The task: find the shear strain between [110] and [001] that gives BP (zinc blende) a minimum direct gap of 2.767 eV, within 0.030 eV. We use PBEsol+D3(BJ) in Quantum ESPRESSO. The available runs use 0, +1.5, +3 and +4.5 %, and nothing lies in between.

The search begins at +1.5 %, which gives 3.209 eV. The value is too high, but one run cannot tell us the direction. So we try +4.5 % and obtain 2.785 eV. This meets the target of 2.767 eV within the tolerance, after two runs in total.